# A target density of states near the Fermi level among crystals of space group P6_3/mmc

Task: find, among 9 crystals of space group P6_3/mmc, a crystal whose density of states near the Fermi level is 1.02 states/eV per atom (tolerance 0.02 states/eV per atom). Method: LDA, program: GPAW, one candidate per run. The crystal structures had been relaxed with rev-vdW-DF2 beforehand.

The mean atomic mass is already known for each candidate and is listed below.

```
candidate	mean atomic mass (u)
Cr2SbP2	57.54
W2SbP2	110.28
GaTe	98.66
VS2	38.35
ReTe2	147.14
GeSe2	76.86
Mn2SbP2	58.72
Mn2BiP2	76.16
Ni2SbTe2	98.87
```

In earlier results for crystals of space group P6_3/mmc, the mean atomic mass and the density of states near the Fermi level mostly move in opposite directions: a higher mean atomic mass, a lower density of states near the Fermi level. This trend guides the search among the candidates. For W2SbP2, the first candidate, the calculated density of states near the Fermi level is 0.69 states/eV per atom. The last result is too low, so the next candidate has a lower mean atomic mass: Mn2BiP2, with 76.16 u. It gives 0.79 states/eV per atom. Since the value is below the target, we move to a lower mean atomic mass and take Cr2SbP2, whose mean atomic mass is 57.54 u. The result is 1.02 states/eV per atom. The tolerance is met, and the search ends with this crystal.